**Finding the biaxial strain in the (0001) plane that gives ZnCdO2 (R3m) a chosen mean nearest-neighbour distance**

This search looks for the biaxial strain in the (0001) plane at which the mean nearest-neighbour distance of ZnCdO2 (R3m) equals 2.0175 Å, to within 0.0005 Å. All runs are done with PBEsol in VASP. Only -1, -0.5, 0, +0.5 and +1 % are possible as settings for the runs.

The first setting is -1 %, and it gives 2.0122 Å.

So far the result is too low. It is known that stretching a crystal usually moves its atoms apart. This points to 0 % as the next setting, which gives 2.0176 Å.

That lies within the tolerance around the target of 2.0175 Å. The search stops here.

Interpolated between the runs, 2.0175 Å itself lies at about -0.019 %.